## Finding the pressure that gives InCuAg2Au (R3m) its wanted lattice parameter c

Calculations with PBEsol in VASP tell us at which pressure the lattice parameter c of InCuAg2Au (R3m) equals 33.1598 Å within 0.0200 Å. The available runs use 0, 2, 4 and 6 GPa, and nothing lies in between.

At 0 GPa, the first calculation yields 33.3712 Å.

The current result is too high. Since pressure usually shortens the lattice parameters, the next run moves to 2 GPa, which gives 33.2674 Å.

From a straight line through the last two points, the target lies at about 4.1 GPa. The nearest setting, 4 GPa, gives 33.1664 Å.

This meets the target of 33.1598 Å within the tolerance, after three runs in total.

The next table sums up the runs in the order in which the text describes them.

```
pressure (GPa),c (Å)
0,33.3712
2,33.2674
4,33.1664
```